## Finding the biaxial strain in the (100) plane at which Cd6TeSe5 (Cm) reaches a target mean nearest-neighbour distance

For Cd6TeSe5 (Cm), the aim is to find the biaxial strain in the (100) plane at which the mean nearest-neighbour distance comes to 2.6332 Å, within 0.0009 Å, using bond-order calculations in LAMMPS. Within this work, runs are possible at -1.6, -0.8, 0, +0.8 and +1.6 % and at no other settings.

With 0 % as the first setting, the result is 2.6271 Å. It is known that stretching a crystal usually moves its atoms apart. With the present value too low, the next run therefore uses +0.8 %, which yields 2.6314 Å.

The last step went the right way but not far enough, so the next run is at +1.6 %, further on. It gives 2.6360 Å. The search ends without a match. Between +0.8 % and +1.6 %, which are neighbours among the available settings, the result passes the target of 2.6332 Å, yet both values stay outside the tolerance. Of the two, +0.8 % comes closest, at 2.6314 Å, and linear interpolation places the target near +1.11 %.

The table below lists all runs described above, in the order in which they were carried out.

```
strain (%),mean nearest-neighbour distance (Å)
0,2.6271
0.8,2.6314
1.6,2.6360
```